Among 13 crystals that contain bismuth, one with a mean nearest-neighbour distance of 2.16 Å, within 0.04 Å, is sought. Calculations use MACE-MPA-0 in MACE, one candidate per run. The mean atomic mass of each candidate is already known and is listed below.

\begin{tabular}{lrr}
\hline
candidate & structure & mean atomic mass (u) \\
\hline
BaMg2Bi2 & P-3m1 & 120.78 \\
La2Al3BiO9 & P-3m1 & 47.45 \\
Ga2CdBi2 & Cmmm & 133.96 \\
CrBiO3 & R3c & 61.79 \\
BiSbAsPO10 & P1 & 42.62 \\
Ba2NbBiO6 & Amm2 & 67.25 \\
LaSc2BiO6 & P-3m1 & 53.38 \\
Ge2BiSbSe5 & Cm & 96.76 \\
Hg2BiBr & R-3m & 172.52 \\
LuBi2BrO4 & P4/mmm & 92.10 \\
LuAl2BiO6 & Fm-3m & 53.39 \\
Ba2TaBiSe6 & Fm-3m & 113.84 \\
Sr4BiSb & Fmm2 & 113.54 \\
\hline
\end{tabular}

For crystals that contain bismuth, earlier results show that those with a higher mean atomic mass mostly have a larger mean nearest-neighbour distance. The next candidate is chosen on this basis.

BaMg2Bi2 is calculated first. Its mean nearest-neighbour distance is 3.08 Å. Since the value exceeds the target, LuAl2BiO6 is chosen next for its lower mean atomic mass of 53.39 u. Result: 2.03 Å. From a straight line through the two latest results, the target corresponds to a mean atomic mass of about 61.73 u. The next candidate is CrBiO3, at 61.79 u, with a result of 2.09 Å. A straight line through the last two results places the target at a mean atomic mass of about 71.59 u. Of the remaining candidates, Ba2NbBiO6 is nearest, at 67.25 u, and gives 2.17 Å. This crystal meets the target of 2.16 Å within tolerance. The search ends after four runs.